Finding the strain along [0001] under uniaxial stress that gives Ti3Al2W3C4 (P3m1) a chosen mean nearest-neighbour distance

The question is which strain along [0001] under uniaxial stress brings the mean nearest-neighbour distance of Ti3Al2W3C4 (P3m1) to 2.2180 Å, within 0.0007 Å. Runs with PBEsol in VASP 6.6.1 are used to find it. The calculations are available only at the following settings: -1.6, -0.8, 0, +0.8 and +1.6 %.

At 0 %, the result is 2.2162 Å. The last result was too low. The correction follows from the fact that stretching a crystal usually moves its atoms apart. The next run was made at +1.6 %. This gave 2.2237 Å. The runs at 0 % and +1.6 % enclose the target. The intermediate setting +0.8 % gives 2.2199 Å. The settings 0 % and +0.8 % are adjacent in the available range. The target, 2.2180 Å, falls between their results. Neither result is within the tolerance, so no setting meets the target. The nearest result comes from 0 % and is 2.2162 Å. Linear interpolation between the two places the target at about +0.39 %.